For Ga3InSe3S (P3m1), the density should be 5.37 g/cm³, within 0.03 g/cm³. Which pressure gives this? PET-OMat-S+D3(BJ) calculations in UPET are used to find out. The choice of setting is limited to 0, 1, 2, 3 and 4 GPa.

First run: 0 GPa. Result: 4.96 g/cm³.
The current value is too low. Physics tells us that pressure raises the density. This points to 1 GPa, which gives 5.12 g/cm³.
A linear estimate from the last two runs gives about 2.6 GPa. The closest setting we can use is 3 GPa. The result is 5.36 g/cm³.
That is close enough. The search took three runs.